## Finding a crystal with a set defect formation energy among gallium vacancies

Of 13 gallium vacancies, we looked for one with a defect formation energy of 2.581 eV to within 0.100 eV, calculating the defect formation energy with PET-MAD-S 1.6+D3(BJ) in UPET 0.3.1 for one candidate at a time. The table below lists the maximum shift of a host atom of each candidate from earlier calculations.

```
candidate,crystal structure,defect,max. shift of a host atom (Å)
GaIn3Se4,P3m1,"Ga vacancy, cell of 31 atoms",1.22
Al2Ga2As3P,P-4m2,"Ga vacancy, +0.5% biaxial strain in the (001) plane, cell of 31 atoms",0.18
Ga2TeSe,P3m1,"Ga vacancy (site 4 of 8), cell of 47 atoms",1.41
Ga4SeS3,P3m1,"Ga vacancy (site 1 of 4), cell of 31 atoms",1.78
GaCuSe2,I-42d,"Ga vacancy, cell of 31 atoms",0.18
Ga7Sb4As3,Cm,"Ga vacancy (site 4 of 7), cell of 27 atoms",0.33
Sc3AlGa2N6,C2/m,"Ga vacancy, cell of 35 atoms",0.14
GaAlSb2,Pm,"Ga vacancy (site 1 of 3), cell of 23 atoms",0.29
GaInTeSe,–,"Ga vacancy, sheet, cell of 35 atoms",1.83
Ga2In2Se3S,P3m1,"Ga vacancy (site 2 of 2), cell of 31 atoms",1.20
GaS,R-3m,"Ga vacancy, +2.4% biaxial strain in the (0001) plane, cell of 63 atoms",1.20
GaSb,zinc blende,"Ga vacancy, cell of 31 atoms",0.32
ScGa3C3,P6_3/mmc,"Ga vacancy (4-fold site), cell of 55 atoms",0.37
```

We relied on a trend seen earlier for gallium vacancies, where those with a larger maximum shift of a host atom mostly had a lower defect formation energy.

The first candidate was the Ga vacancy in Ga2TeSe, with a defect formation energy of 1.892 eV.

This was too low, so the next candidate had a smaller maximum shift of a host atom: the Ga vacancy in GaS, at 1.20 Å. It gave 0.655 eV.

The result for the Ga vacancy in GaS moved away from the target, against the rule of thumb, so the maximum shift of a host atom was not all that counted. The search went on. To bring the value up, we picked the Ga vacancy in GaAlSb2, with a smaller maximum shift of a host atom of 0.29 Å, and obtained 2.585 eV.

It met the target of 2.581 eV, so no further crystals were examined.